Which of 10 crystals that contain germanium has a band gap of 0.502 eV, within 0.050 eV? The band gap is calculated with PW91 in SIESTA 5.4.2 for one candidate at a time. Structural relaxation preceded these calculations and was performed with PBE. The table below lists each candidate together with its mean atomic mass, which is known beforehand.

| candidate | mean atomic mass (u) |
|---|---|
| Co3NiSi3Ge (R3) | 49.0 |
| SrGeO3 (R32) | 41.6 |
| Ge2Bi2Te4S (Cm) | 122.9 |
| V5Ge3 (I4/mcm) | 59.1 |
| CdNi3Ge4Se8 (Pm) | 75.7 |
| Si3Ge3N8 (Pm) | 29.6 |
| HfGeO4 (P-4m2) | 52.5 |
| SiGe2 (Pmn2_1) | 57.8 |
| SiGe3 (P-3m1) | 61.5 |
| NiPdGe2 (Pmn2_1) | 77.6 |

For crystals that contain germanium, earlier results indicate that the mean atomic mass and the band gap mostly move in opposite directions: a higher mean atomic mass tends to accompany a smaller value of band gap. The choice of candidates follows this.

For SrGeO3, the first candidate, the calculation gives 1.240 eV.

The result lies above the target. The search therefore moves to V5Ge3, whose mean atomic mass is higher at 59.1 u, and obtains 0.000 eV.

A straight line through the previous two results reaches the target at a mean atomic mass of about 52.0 u. Calculating HfGeO4, the closest remaining candidate at 52.5 u, gives 0.872 eV.

A straight line through the last two results places the target at a mean atomic mass of about 55.3 u. Of the remaining candidates, SiGe2 comes closest with 57.8 u, and it gives 0.528 eV.

This crystal fulfils the condition, which concludes the search.